# Finding a crystal of the required shear modulus among crystals that contain tantalum

Runs with PET-MAD-S 1.6 in UPET are made on 16 crystals that contain tantalum, one candidate at a time, to find one with a shear modulus of 155 GPa to within 4 GPa. The volume per atom of each candidate is known from earlier calculations:

```
candidate,structure,volume per atom (Å³)
TaSi5Ge4C2,Pm,16.32
TaWMoN3,R3,10.34
Ta5VC6,Pmmm,10.77
Ba2LaTaO6,Fm-3m,16.36
HfTaSi4,P2_1/m,15.32
TaNbW2S5O3,Cm,15.97
Ti2TaVSi8,C222,13.59
Zr3Ta3Sn2,Pmm2,20.28
TaN,P-62m,11.45
ZrTa2Au,Ama2,18.66
TaWMo2C4,P-6m2,12.26
TaNb2Si3C6,P3m1,12.26
TiTaSi2Ge2,C2,14.95
Ta2AlC,R-3m,14.32
TaMoC2,C2/m,10.78
TaNbCN,P321,11.84
```

For crystals that contain tantalum, earlier data show a lower shear modulus mostly accompanying a larger volume per atom. That trend informs which candidate comes next.

Starting with Ba2LaTaO6: 52 GPa.

As the result is below the target, the next candidate should have a smaller volume per atom. Ta5VC6, at 10.77 Å³, comes out at 152 GPa.

That is the one. Two runs in all.